# Searching single layers for a target ionisation energy

In this exercise, the ionisation energy of 13 single layers is calculated one candidate at a time, using HSEsol in VASP, until one comes within 0.10 eV of 6.11 eV. Structural relaxation was done beforehand, with PBE+D3(BJ). Earlier calculations have already provided the band gap for all the candidates, which are listed here.

| candidate | band gap (eV) |
|---|---|
| SnSe2 | 1.4 |
| GaSe | 2.9 |
| PtS2 | 2.7 |
| MgCl2 | 7.4 |
| SnO2 | 4.2 |
| Sb2S3 | 1.1 |
| WS2 | 2.4 |
| MoSe2 | 2.1 |
| Zn2AsBr | 0.9 |
| WSe2 | 2.2 |
| ZrNCl | 2.9 |
| NaBiCl4 | 3.7 |
| GeAsSe | 2.8 |

In earlier results for single layers, crystals with a larger band gap have usually had a higher ionisation energy. The search makes use of this trend.

1. Our first candidate, ZrNCl, gives 7.40 eV.
2. The value lies above the target, and the next choice is therefore SnSe2, with a smaller band gap of 1.4 eV. Its result is 6.54 eV.
3. To bring the value down, we pick a crystal with a smaller band gap: Zn2AsBr, at 0.9 eV. This gives 4.72 eV.
4. A linear estimate from the last two results suggests a band gap of about 1.3 eV. Among those left, Sb2S3 is nearest, with 1.1 eV. Its result is 6.18 eV.

Sb2S3 gives 6.18 eV, which meets the target of 6.11 eV. That completes the search after four runs.